**Determination of the share of Cs replaced by K at which Cs2PdCl4 (P4/mmm) attains a target mean nearest-neighbour distance**

Target: a mean nearest-neighbour distance of 2.6093 Å (tolerance 0.0040 Å) for Cs2PdCl4 (P4/mmm), adjusted through the share of Cs replaced by K. Method: PET-OMAD-S, UPET. Within this data set, the setting takes the values 0, 25, 50, 75 and 100 % only.

Starting at 0 %, the calculation gives 2.6396 Å.

A value that is too high at the very end of the range leaves only the settings on one side to be tried, and the search accordingly moved to 50 %, where the result was 2.5827 Å.

A straight line through the last two runs reaches the target at about 27 %. The nearest available setting is 25 %, which gives 2.6116 Å.

This meets the target within the tolerance, so the search terminates.